Matching of a target transverse speed of sound within a set of crystals of space group P3m1

The task is to identify which of 10 crystals of space group P3m1 has a transverse speed of sound of 2.452 km/s within 0.050 km/s. Candidates are calculated one after another with AM05, using SIESTA.

The mean atomic mass of each candidate is already known and is listed in the following table.

<table>
<tr><th>candidate</th><th>mean atomic mass (u)</th></tr>
<tr><td>Hg4Se3S</td><td>133.9</td></tr>
<tr><td>TiHgN2</td><td>69.1</td></tr>
<tr><td>MgCdO2</td><td>42.2</td></tr>
<tr><td>Cd2TeSe</td><td>107.8</td></tr>
<tr><td>AlGaInAs3</td><td>72.7</td></tr>
<tr><td>CdCuS2</td><td>60.0</td></tr>
<tr><td>Zn2TeSe</td><td>84.3</td></tr>
<tr><td>Zn6Se5S</td><td>68.3</td></tr>
<tr><td>Zn2HgS3</td><td>71.3</td></tr>
<tr><td>MgZnO2</td><td>30.4</td></tr>
</table>

For crystals of space group P3m1, a higher mean atomic mass has been found in earlier results to go mostly with a lower transverse speed of sound, and the selection was guided accordingly.

1. For Zn2TeSe, the first candidate, the transverse speed of sound is calculated to be 2.075 km/s.
2. With the result below the target, CdCuS2 is selected next for its lower mean atomic mass of 60.0 u. This yields 1.758 km/s.
3. Against the expected tendency, CdCuS2 gives a value further from the target, so the mean atomic mass cannot be the sole criterion. Further calculations are performed. Since the value is too low, the search moves to a lower mean atomic mass. For MgZnO2, with 30.4 u, 3.160 km/s is obtained.
4. The straight line through the latest two results reaches the target near a mean atomic mass of 45.3 u. MgCdO2, whose mean atomic mass of 42.2 u is the closest of the remaining candidates, is calculated next and gives 2.445 km/s.

As this value lies within the tolerance of the target, the search among the crystals was concluded with this candidate.